## Searching crystals of space group Cm for a target formation energy

Using PBE in VASP, we calculate the formation energy of 12 crystals of space group Cm one by one until we find a value within 0.080 eV/atom of -2.334 eV/atom. For each candidate the mean atomic mass is known in advance. The values are as follows.

\begin{tabular}{lr}
\hline
candidate & mean atomic mass (u) \\
\hline
FeCo2NiB2 & 42 \\
GdGa2InO6 & 51 \\
Al4Se2SI & 53 \\
YAl3P2N2 & 32 \\
Al2Ga2InSb5 & 92 \\
Ca2MnP2 & 39 \\
ZnCdHg3Te4Se & 137 \\
AlInB6Sb4P4 & 51 \\
AlGa2In2Sb5 & 100 \\
Mg2ScGa3O8 & 31 \\
ZrHf5C5N & 88 \\
Al3GaIn2Sb6 & 93 \\
\hline
\end{tabular}

Among crystals of space group Cm, a higher mean atomic mass has mostly gone with a higher formation energy in earlier results, and this guides which candidate to try next.

The calculation for Al3GaIn2Sb6, our first candidate, returns -0.140 eV/atom. Since the value is too high, the next choice is Mg2ScGa3O8, whose mean atomic mass of 31 u is lower. It yields -2.352 eV/atom. That meets the requirement, and this crystal is the one the search was after. The search took two runs.